Goal: find the pressure at which the lattice parameter b of TiSnO3 (Amm2) reaches 5.5638 Å, within 0.0060 Å. Calculations with r2SCAN in VASP are used to answer this. Available settings for the runs: 0, 2.5, 5 and 10 GPa, and no others.

Run 1, at 0 GPa, comes out at 5.6404 Å.

Current result is too high, and pressure usually shortens the lattice parameters. That points to 2.5 GPa, which comes out at 5.5994 Å.

A straight line through the last two runs reaches the target near 4.7 GPa. The nearest available setting is 5 GPa, which gives 5.5669 Å.

This meets the tolerance. Search finished.